Which of 17 crystals of three elements has a density of 3.66 g/cm³, within 0.20 g/cm³? The density is calculated with optB88-vdW in CP2K, one candidate at a time.

We already know the mean atomic mass of each candidate. The values are these:

```
candidate                  mean atomic mass (u)
PbZrO3 (cubic perovskite)                  69.3
HfMoP2 (P-3m1)                             84.1
Sc5In2N7 (C2/m)                            39.5
SiSn2Pb (Pmm2)                            118.2
Nb2AsP (Imm2)                              72.9
Cd3PbSe4 (Pm-3m)                          107.5
RuWC (R3m)                                 99.0
SrNbO3 (cubic perovskite)                  45.7
BiSbBr6 (R3)                              101.3
GaInN2 (P3m1)                              53.1
InBN2 (P3m1)                               38.4
ZrGeN2 (R-3m)                              48.0
TaW3Si5 (Cm)                               97.0
SrSnO3 (I4/mcm)                            50.9
GaBP2 (P-4m2)                              35.6
Ti3CN2 (C2/m)                              30.6
GeSnN2 (R-3m)                              54.8
```

The choice is guided by earlier results for crystals of three elements, in which a higher mean atomic mass mostly comes with a higher density.

We begin with SrSnO3. Its density comes out as 6.15 g/cm³.

The result is above the target. We therefore turn to a crystal with a lower mean atomic mass, namely GaBP2 (35.6 u), and obtain 3.68 g/cm³.

Its value matches the target of 3.66 g/cm³ within the tolerance, and the search stops after two runs.